# Looking through crystals that contain copper for a given density

The question is which of 14 crystals that contain copper reaches a density of 7.4 g/cm³ within 0.2 g/cm³. Each candidate gets its own r2SCAN calculation in VASP 6.6.1.

Below are the candidates with their known mean atomic mass.

| candidate | structure | mean atomic mass (u) |
|---|---|---|
| CuRu | CsCl type | 82.3 |
| Cu2Te | antifluorite | 84.9 |
| CuO2 | fluorite | 31.8 |
| CuSb | Imm2 | 92.7 |
| AlCu3 | Cu3Au type | 54.4 |
| CuO | wurtzite | 39.8 |
| CuAu | P4/mmm | 130.3 |
| Cu2ZnSnSe4 | I-42m | 78.4 |
| AlCu | CsCl type | 45.3 |
| Al3Cu | Cu3Au type | 36.1 |
| Ga5CuSe8 | P-42m | 74.6 |
| ScCu | rock salt | 54.3 |
| TaCuN2 | R-3m | 68.1 |
| GaCuSe2 | I-42d | 72.8 |

Earlier results for crystals that contain copper show that those with a higher mean atomic mass mostly have a higher density. I use this to guide the choice. The first candidate is CuAu, and its density comes out as 14.8 g/cm³. That is too high, so I take a crystal with a lower mean atomic mass: TaCuN2, with 68.1 u. It gives 9.1 g/cm³. Drawing a straight line through the two most recent results, the target corresponds to a mean atomic mass of roughly 49.5 u. Of the candidates left, AlCu (45.3 u) is nearest, and its result is 5.8 g/cm³. Going by a straight line through the last two results, the target lies near a mean atomic mass of 56.4 u. The closest remaining candidate is AlCu3, at 54.4 u, which gives 7.5 g/cm³. This is the crystal I was looking for.